### Search over strain along [111] under uniaxial stress for the wanted mean nearest-neighbour distance of SrTe (rock salt)

The question for SrTe (rock salt) is at which strain along [111] under uniaxial stress its mean nearest-neighbour distance reaches 3.3590 Å, within 0.0005 Å. We are answering it with CHGNet 0.3.0 calculations in the chgnet package. Runs are only possible at -1, 0, +1 and +2 %.

Starting from -1 %, we get 3.3486 Å.
So far the result is too low. Since stretching a crystal usually moves its atoms apart, we moved to 0 % next, and that gave 3.3524 Å.
A straight line through the last two runs reaches the target at about +1.7 %. The nearest setting we can use is +2 %, which gives 3.3589 Å.
With that inside the tolerance, we can stop. The search used three runs altogether.